The biaxial strain in the (0001) plane is sought at which Ti2Ta2VC5 (R-3m) has a mean nearest-neighbour distance of 2.1823 Å (tolerance 0.0010 Å). Runs are done with r2SCAN in the unnamed code. Runs can only be made at the following settings: -1.5, -0.75, 0, +0.75 and +1.5 %.

A first run at +0.75 % gives a value of 2.1754 Å.

Status: the value is too low. It is known that stretching a crystal usually moves its atoms apart. Setting +1.5 % lies on the side this indicates, and its result is 2.1822 Å. The search ends here, since the result is close enough to the target. Total: two runs.